## Finding the biaxial strain in its plane at which HfO2 (single layer) attains a chosen minimum direct gap

At what biaxial strain in its plane does HfO2 (single layer) reach a minimum direct gap of 5.034 eV, within 0.005 eV? I addressed this with a series of PBE calculations in VASP 6.6.1. Calculations can be carried out only at the following settings: -1.2, 0, +1.2 and +2.4 %.

The initial calculation at 0 % resulted in 5.114 eV. The result is too high, but one point cannot show the direction of change, so I added a run at -1.2 %. This gave 5.133 eV. The change was in the wrong direction. Switching to +2.4 %, on the other side, gave 5.035 eV. This is close enough to 5.034 eV to fall within the tolerance, so no further runs were needed.